### Screening crystals of three elements for a target elastic constant C11

Target: an elastic constant C11 of 109 GPa, within 10 GPa, among 13 crystals of three elements. Each candidate is calculated separately with PET-OMat-S in UPET. For each candidate, the mean nearest-neighbour distance from earlier calculations is as follows.

| candidate | structure | mean nearest-neighbour distance (Å) |
|---|---|---|
| BePbS2 | P4/mmm | 2.742 |
| HfNbN2 | P-6 | 2.145 |
| YGaN2 | P4/mmm | 2.332 |
| Al5AsP4 | I-4 | 2.394 |
| Sc2AsN | P3m1 | 2.240 |
| HfTaFe4 | P6_3mc | 2.548 |
| HfCrC2 | P4/mmm | 2.196 |
| Si7Ge2C | R3m | 2.244 |
| Sn3PbSe4 | Pm-3m | 3.051 |
| Zn4SeS3 | P-43m | 2.381 |
| InAuBi | half-Heusler | 2.990 |
| Sc2ZnPb | P4/mmm | 2.997 |
| Fe6GeAs | R-3m | 2.452 |

Earlier results for crystals of three elements show that those with a larger mean nearest-neighbour distance mostly have a lower elastic constant C11. That guides which candidate to try.

1. First candidate: HfTaFe4. Its elastic constant C11 comes out at 190 GPa.
2. The result is above the target, so the next candidate should have a larger mean nearest-neighbour distance. BePbS2 has 2.742 Å and comes out at 102 GPa.

This crystal fits the target of 109 GPa. The search ends here.